Finding the strain along [0001] under uniaxial stress that gives Si (P6_3/mmc) a target volume per atom

At which strain along [0001] under uniaxial stress does the volume per atom of Si (P6_3/mmc) reach 20.484 Å³, within 0.020 Å³? We answer this with rSCAN calculations in GPAW. The available settings are 0, +0.8, +1.6 and +2.4 %, and no others can be used for a run.

The starting run at 0 % comes out at 20.129 Å³. So far the result is too low. We know that stretching a crystal usually gives it more volume, and this tells us which side to move to. The next setting is +1.6 %, and it gives 20.363 Å³.

The linear estimate from the two latest results is about +2.43 %. The closest setting to that is +2.4 %, which gives 20.482 Å³. That is within the tolerance, and the search ends here.